Using LAMMPS with Stillinger-Weber, we search for the share of S replaced by Se at which the density of ZnS (zinc blende) equals 5.265 g/cm³ within 0.060 g/cm³. Calculations are possible at 0, 25, 50 and 100 %, but not at any setting in between.

The first calculation is made at 50 % and gives 4.674 g/cm³. The result is below the target. To find which way to go, we make a second run at 0 %, which gives 4.097 g/cm³. Moving this way made things worse, so the next run is at 100 %, on the opposite side. It gives 5.263 g/cm³. This is within the tolerance, so the search stops here.